**Finding the biaxial strain in the (111) plane that gives Sn (diamond) a chosen volume per atom**

The volume per atom of Sn (diamond) is to be brought to 37.38 Å³, within 0.10 Å³, by choosing the biaxial strain in the (111) plane. optB88-vdW calculations in VASP are used. The possible settings are -1, 0, +1 and +2 %. Values between them were not calculated.

The first run, at −1 %, gives 36.08 Å³.

So far the value was too low. The search moved to +1 % because stretching a crystal usually gives it more volume. This run gave 37.07 Å³.

A linear estimate from the last two runs puts the target near +1.6 %. The closest setting is +2 %, which gives 37.60 Å³.

The search ended without a suitable setting. The settings +1 % and +2 % are neighbours, and the target lies between their results. Neither result is within the tolerance. The closest is +2 %, with 37.60 Å³. Linear interpolation places the target of 37.38 Å³ at about +1.6 %.